Using MACE-MPA-0+D3(BJ) in MACE, candidates among 13 crystals that contain lanthanum are calculated one by one until one has a formation energy within 0.0700 eV/atom of -1.5217 eV/atom.

Each candidate's mean atomic mass is listed here:

\begin{tabular}{lrr}
\hline
candidate & structure & mean atomic mass (u) \\
\hline
La4ScIn3O12 & P-1 & 56.85 \\
LaTaSn2O6 & R-3 & 65.33 \\
LaAl2GaO6 & R3 & 35.86 \\
K2LaLuTe4 & C2/m & 112.81 \\
NaLaTe2 & R-3m & 104.27 \\
LaHfNO2 & Pmma & 72.68 \\
CsLaTe2 & R-3m & 131.75 \\
KLaZrSnO6 & P-42c & 48.39 \\
Ba2LaTaO6 & C2/m & 69.05 \\
La2SO6 & C2/c & 45.10 \\
Ba2LaSbO6 & C2/m & 63.13 \\
La2HfZnO6 & Fm-3m & 61.77 \\
La2ZnSnO6 & Fm-3m & 55.79 \\
\hline
\end{tabular}

To choose the next candidate, use the trend seen earlier for crystals that contain lanthanum: those with a higher mean atomic mass mostly have a higher formation energy.

The first candidate is La2HfZnO6, with a formation energy of -3.1247 eV/atom. Too low. Next is CsLaTe2, chosen for its higher mean atomic mass of 131.75 u, and it gives -1.4796 eV/atom. Since this result meets the target within the tolerance, this crystal is the answer.